## Selecting from crystals of two elements by density

The aim is to find which of 12 crystals of two elements has a density of 3.79 g/cm³, within 0.30 g/cm³. The density is calculated for one candidate at a time with PBE in the unnamed plane-wave code. The following table gives the known mean atomic mass of each candidate.

\begin{tabular}{lr}
\hline
candidate & mean atomic mass (u) \\
\hline
SiC (P4\_2/ncm) & 20.0 \\
MoS (CsCl type) & 64.0 \\
ScBi (zinc blende) & 127.0 \\
Mg3Se (P4/mmm) & 38.0 \\
Cu2Au (antifluorite) & 108.0 \\
NbP (P4/nmm) & 61.9 \\
FePt (Amm2) & 125.5 \\
MgCr (CsCl type) & 38.2 \\
TeSe3 (I4/mmm) & 91.1 \\
PdB3 (R-3m) & 34.7 \\
Rb2H3 (P6/mmm) & 34.8 \\
Y2Fe (P6/mmm) & 77.9 \\
\hline
\end{tabular}

For crystals of two elements, earlier results link a higher mean atomic mass with a higher density in most cases. Candidates are picked on that basis.

Starting with Mg3Se, the result is 2.46 g/cm³. Since the value is below the target, a crystal with a higher mean atomic mass is chosen next. This is NbP (61.9 u), which gives 6.25 g/cm³. Joining the two most recent results by a straight line indicates a mean atomic mass of about 46.4 u. Among those left, MgCr (38.2 u) lies nearest and gives 3.45 g/cm³. The search ends without a match. Judging from the results so far and the rule guiding the search, the wanted crystal should have a mean atomic mass between 38.2 u and 61.9 u, but none of the remaining candidates falls in that range. The closest result was that of MgCr, at 3.45 g/cm³.